The question here is what biaxial strain in the (0001) plane brings the maximum zone-centre phonon frequency without LO shift of GaInSe2 (R3m) to 278 cm⁻¹, to within 1 cm⁻¹. Calculations with PBE+D3(BJ) in GPAW 26.7.0 answer it. The settings we could run are -2.4, -1.6, -0.8 and 0 %. Nothing in between was computed.

First run at 0 %: 268 cm⁻¹. First run: an extreme setting, and the value is too low. There is nothing further out in that direction, so the search moves the other way. -0.8 % gives 272 cm⁻¹.

That moved toward the target but fell short. The next run, at -2.4 %, gives 278 cm⁻¹. Good enough. The search ends here, after three runs in total.